### Step by step: matching a target longitudinal speed of sound among crystals that contain copper

Among 12 crystals that contain copper, we look for one whose longitudinal speed of sound comes to 4.6 km/s, allowing 0.1 km/s either way. We calculate the longitudinal speed of sound with EAM in LAMMPS 22 Jul 2025, one crystal at a time.

For each candidate, the mean atomic mass is already available. The table below lists it.

```
candidate,structure,mean atomic mass (u)
CoNi2Cu,P2/m,59.97
AlCu2Ag,Pm,65.49
NiCu7Ag2Pt2,Pmm2,92.45
Al5Cu,Pmmm,33.08
Fe2CoCu,P2/m,58.54
Co3Ni3Cu2,Pmm2,60.00
Al2Cu,I4/mmm,39.17
AlCu7Ag8,P3m1,83.42
Cu2Ag3,P4/nmm,90.14
Co3Cu,Cu3Au type,60.09
CoNiCu2,Pmmm,61.18
Al2Cu,I4/mcm,39.17
```

Earlier results for crystals that contain copper show that those with a higher mean atomic mass mostly have a lower longitudinal speed of sound. We can use this to guide our choice among the candidates.

1. We begin the search with Co3Ni3Cu2. The result is 5.4 km/s.
2. Since the value exceeds the target, the next candidate should have a higher mean atomic mass. The calculation for AlCu2Ag, whose mean atomic mass is 65.49 u, gives 4.6 km/s.

This falls within the tolerance, so the search is complete after two runs, and this crystal is our answer.